Sought: the strain along [111] under uniaxial stress at which BAs (zinc blende) has a maximum zone-centre phonon frequency without LO shift of 688.3 cm⁻¹, within 0.4 cm⁻¹. Calculations with PBE+D3 in CP2K 2026.2. The available settings are limited to 0, +1.2, +2.4 and +3.6 %.

At 0 %: 693.7 cm⁻¹. With the value from the extreme setting too high, the search moves inward to +2.4 %, which gives 688.3 cm⁻¹. That matches 688.3 cm⁻¹ within tolerance, and the search stops here, after two runs.